The question is at which strain along [11-20] under uniaxial stress the uniaxial stress of RbAlSiO4 (P6_3) reaches -2.5 GPa, within 0.3 GPa. Calculations with PBE in CP2K 2026.2 answer it. Calculations can be performed at -3, -1.5, +1.5 and +3 % and at no other setting.

At -1.5 %, the first run gives -1.3 GPa. The last result was too high. It follows from physics that more stretching needs more tensile stress. The search accordingly proceeds to -3 %. The run gives -2.6 GPa. This lies within the tolerance. The search ends after two runs.